This section concerns the biaxial strain in the (0001) plane needed for the minimum direct gap of GaIn3Se3S (P3m1) to reach 1.152 eV, within a tolerance of 0.040 eV. I ran r2SCAN+rVV10 calculations in VASP 6.6.1 at successive settings. For the geometries, I used structures relaxed beforehand with a different method, r2SCAN+D3(BJ). Calculations can be carried out only at the following settings: -2, -1, 0, +1 and +2 %.

I began at 0 % and obtained 0.927 eV. The result is too low, but one point cannot show the direction of change, so I added a run at +2 %. This gave 0.560 eV.

A linear estimate from the last two runs places the target near -1.2 %. I therefore ran at -1 %, the closest setting available, and obtained 1.126 eV. With this value inside the tolerance, I stopped the search after three runs in total.